Which of 12 point defects in crystals that contain zirconium has a maximum gap near the Fermi level of 2.000 eV, within 0.090 eV? We calculate the maximum gap near the Fermi level with PBE in Quantum ESPRESSO 7.5, one candidate at a time. The starting point is the change in volume per atom of each candidate, which earlier calculations supply as follows.

```json
[
  {"candidate": "Zr3HfO8", "crystal structure": "P-4m2", "defect": "16.7% Ta", "change in volume (%)": -0.468},
  {"candidate": "BaZr2PbO6", "crystal structure": "Pmm2", "defect": "Sr-doped, cell of 40 atoms", "change in volume (%)": -0.429},
  {"candidate": "SrZrO3", "crystal structure": "cubic perovskite", "defect": "16.7% N", "change in volume (%)": 2.131},
  {"candidate": "BaZrO3", "crystal structure": "Cmmm", "defect": "16.7% Nb, +1.2% biaxial strain in the (110) plane", "change in volume (%)": -0.745},
  {"candidate": "ZrMnO3", "crystal structure": "R3c", "defect": "Ga-doped, cell of 40 atoms", "change in volume (%)": -0.440},
  {"candidate": "ZrO2", "crystal structure": "P2_1/c", "defect": "12.5% Nb", "change in volume (%)": -0.845},
  {"candidate": "ZrHfO4", "crystal structure": "P-4m2", "defect": "Si-doped, cell of 24 atoms", "change in volume (%)": -3.396},
  {"candidate": "ZrTiPb2O6", "crystal structure": "P4mm", "defect": "16.7% Cl", "change in volume (%)": 42.043},
  {"candidate": "ZrHfSi2O8", "crystal structure": "I-4m2", "defect": "Bi-doped, cell of 36 atoms", "change in volume (%)": 3.706},
  {"candidate": "ZrHfGe2O8", "crystal structure": "I-4", "defect": "Si-doped, cell of 24 atoms", "change in volume (%)": -1.523},
  {"candidate": "KZrCuS3", "crystal structure": "Cmcm", "defect": "Zn-doped, cell of 36 atoms", "change in volume (%)": 0.508},
  {"candidate": "ZrTiO4", "crystal structure": "Pmn2_1", "defect": "V-doped, cell of 24 atoms", "change in volume (%)": -0.661}
]
```

The choice of the next candidate follows a trend seen in earlier results for point defects in crystals that contain zirconium: a larger change in volume per atom mostly comes with a smaller maximum gap near the Fermi level.

A first calculation, for Si-doped ZrHfO4, returns 3.737 eV. The value lies above the target. We therefore choose Bi-doped ZrHfSi2O8, with a larger change in volume per atom of 3.706 %, and obtain 2.682 eV. This result is too high, so we turn to a crystal with a larger change in volume per atom: ZrTiPb2O6 with 16.7% Cl, whose change in volume per atom is 42.043 %. It gives 1.954 eV. Here the result agrees with the target of 2.000 eV, which identifies this crystal as the one sought.